### Screening crystals that contain lanthanum by formation energy

The task is to find which of 10 crystals that contain lanthanum has a formation energy of -2.598 eV/atom, within 0.100 eV/atom. The formation energy is calculated for one candidate at a time, with PBEsol in GPAW. Earlier calculations supply the volume per atom. The table gives it for every candidate.

| candidate | structure | volume per atom (Å³) |
|---|---|---|
| NaLaCu10 | P6/mmm | 14.718 |
| SrLa | Cmmm | 41.453 |
| LaRu2BiO6 | R32 | 11.994 |
| LaPt2Si | R-3m | 19.897 |
| LaGa5Co | P4/mmm | 18.104 |
| LaRu4Sb12 | Im-3 | 23.280 |
| La2CrO4 | I4/mmm | 12.970 |
| LaTi2BiO6 | Cm | 12.125 |
| LaNi2Sn2 | I4/mmm | 20.225 |
| LaTaSiGeO8 | I-4m2 | 12.346 |

The candidates are crystals that contain lanthanum. For such crystals that contain lanthanum, earlier results link a larger volume per atom with a higher formation energy in most cases. The choice relies on this link. A first calculation for NaLaCu10 gives -0.017 eV/atom. Too high. The next pick is LaTi2BiO6, whose volume per atom is smaller, at 12.125 Å³. The result is -2.688 eV/atom. This crystal is the one sought. The search ends.